So, for Si4SnC5 (P3m1): which strain along [1-100] under uniaxial stress brings its minimum direct gap to 2.43 eV, to within 0.01 eV? We'll work it out with PBEsol, using VASP. Keep in mind that the choices are 0, +1, +2 and +3 %. We can't do a run at any other setting.

Starting at 0 %, we get 2.46 eV. Here the first run already used the outermost setting and landed too high. With only one side left to try, we take +2 %, and the result is 2.41 eV. From a straight line through the last two runs, the target should be around +1.2 %. We run at +1 %, the nearest available setting, and get 2.43 eV. So we're within the tolerance, and that ends the search.